Pressure needed to reach a target density for NbCoCu (Imma)

Using the unnamed code with PBEsol, we look for the pressure at which the density of NbCoCu (Imma) comes to 9.42 g/cm³, to within 0.02 g/cm³. Sampling is restricted to 0, 3, 6 and 12 GPa, with nothing in between.

A first calculation at 0 GPa returns 9.35 g/cm³. So far the result is too low. Because pressure raises the density, the search turns to 6 GPa. The run there gives 9.59 g/cm³. Following a straight line through the last two runs leads to about 1.8 GPa. At 3 GPa, nearest to that, the result is 9.47 g/cm³. Between 0 GPa and 3 GPa lies the target, 9.42 g/cm³, but neither of these neighbouring settings comes within the tolerance. 3 GPa gives the closest result, 9.47 g/cm³. Interpolating linearly between the two results gives an estimate of about 1.7 GPa.

All runs described above are listed below in the order in which they were made.

\begin{tabular}{lr}
\hline
pressure (GPa) & density (g/cm³) \\
\hline
0 & 9.35 \\
6 & 9.59 \\
3 & 9.47 \\
\hline
\end{tabular}